The task is to find, among 12 films that contain silicon, a crystal whose density of states near the Fermi level is 0.61 states/eV per atom, within 0.02 states/eV per atom. Each candidate is calculated in turn with PBE as implemented in CP2K 2026.2. The table below lists the mean nearest-neighbour distance of the candidates, as obtained in earlier calculations.

| candidate | crystal structure | film | mean nearest-neighbour distance (Å) |
|---|---|---|---|
| AlCo2Si2(0001) | P-3m1 | 9.3 Å | 2.32 |
| TiTaSiGe(100) | Pmn2_1 | 3.5 Å | 2.58 |
| Ta10Si2C3S5(11-20) | – | 8 Å, Si at the surface | 2.28 |
| Ni4SiGe3(001) | – | 12 Å, Si at the surface | 2.34 |
| HfSi(010) | Pnma | 7.5 Å | 2.54 |
| TiIrSi2(100) | Pmn2_1 | 3.9 Å | 2.47 |
| Ni3Cu2Si4(111) | – | 9 Å, Cu at the surface | 2.27 |
| Ni2IrRuSi4(110) | – | 8 Å, Ir at the surface | 2.46 |
| CoNiSi2(010) | Pmc2_1 | 11.5 Å | 2.26 |
| Ni2SiGe(010) | Pmc2_1 | 17.0 Å | 2.31 |
| HfNi2Si2(100) | I4/mmm | 5.6 Å | 2.35 |
| TiPdSi2(100) | Pmn2_1 | 3.9 Å | 2.49 |

In films that contain silicon, as earlier results show, those with a larger mean nearest-neighbour distance mostly also have a higher density of states near the Fermi level. The search is directed accordingly.

Starting with TiTaSiGe(100), we obtain a density of states near the Fermi level of 1.14 states/eV per atom. The value exceeds the target, so we turn to a smaller mean nearest-neighbour distance and calculate AlCo2Si2(0001) (2.32 Å), which yields 0.28 states/eV per atom. With the result below the target, we continue with TiIrSi2(100), whose mean nearest-neighbour distance is larger at 2.47 Å. It gives 1.04 states/eV per atom. Because this is too high, the search moves to Ni4SiGe3(001), a crystal with a smaller mean nearest-neighbour distance of 2.34 Å. Its result is 0.46 states/eV per atom. From the last two results, a linear estimate suggests a mean nearest-neighbour distance of about 2.37 Å. We therefore calculate HfNi2Si2(100), whose mean nearest-neighbour distance of 2.35 Å is the closest left, and obtain 0.77 states/eV per atom. For the wanted crystal, the guiding rule and the computed results point to a mean nearest-neighbour distance in the range from 2.34 Å to 2.35 Å. None of the candidates not yet tried lies within that range, and so the search stops after the five runs. The nearest value we obtained was 0.46 states/eV per atom, for Ni4SiGe3(001).